The strain along [1-100] under uniaxial stress required for MgAl (R-3m) to have a Fermi velocity of 11.400 ×10⁵ m/s, within a tolerance of 0.009 ×10⁵ m/s, is found through a series of PBEsol calculations in FLEUR. Runs can be carried out at -3, -2, -1 and 0 %, and at no other setting.

A first calculation at −2 % yields 11.438 ×10⁵ m/s. This value is too high, and a single run does not show which direction to take, so a second run is made at −1 %. It gives 11.506 ×10⁵ m/s. The last two runs, joined by a straight line, point to roughly −2.6 %. At −3 %, the closest setting that can be used, the result is 11.401 ×10⁵ m/s. This value lies within the tolerance of the target, so the search stops here.